Question: which isotropic strain brings the width of the top valence band of MoS2 (P6_3/mmc) to 1.73 eV, within 0.01 eV? We use PBE+D3(BJ) calculations in the unnamed plane-wave code to find out. The available settings are -3, -2.4, -1.8, -1.2, -0.6 and 0 %. No other values can be used.

The search starts at 0 %, with a result of 1.69 eV.

The first run used the setting at one end of the range, and its value is too low. Only settings on one side are left. The next run uses -1.2 %. It gives 1.73 eV.

This lies within the tolerance. The search took two runs.